# Finding the pressure that gives Zn3CdTe2Se2 (Pm) the wanted lattice parameter b

We look for the pressure that brings the lattice parameter b of Zn3CdTe2Se2 (Pm) to 4.1560 Å, to within 0.0020 Å, calculating with LDA in CP2K 2026.2. Calculations were possible only at 0, 0.5, 1 and 1.5 GPa.

The search begins at 0 GPa, with a result of 4.1667 Å. The value so far is too high. Since pressure usually shortens the lattice parameters, the next setting should lie on the side that corrects this, so we try 1 GPa, which gives 4.1432 Å. Drawing a straight line through the last two results, we expect the target at about 0.46 GPa. The nearest setting we can use is 0.5 GPa. It gives 4.1547 Å. With this result inside the tolerance, we can stop the search.

Below is the full list of runs from this part of the work, in chronological order.

```
pressure (GPa)	b (Å)
0	4.1667
1	4.1432
0.5	4.1547
```